### On the pressure needed for a given lattice parameter c in GaInSeS (P3m1)

To find the pressure that brings the lattice parameter c of GaInSeS (P3m1) to 16.06 Å within 0.03 Å, runs with PET-OMat-S+D3(BJ) in UPET 0.3.1 are made at several settings. Runs could be performed at 0, 1, 2, 3 and 4 GPa and at no other settings.

Starting at 4 GPa, the value obtained is 15.36 Å.

The value so far was too low. Since pressure usually shortens the lattice parameters, the next run moved to 2 GPa, which gave 15.62 Å.

The direction was right, the distance not. At 0 GPa, further along, the value is 16.06 Å.

The result falls within the tolerance, which concluded the search.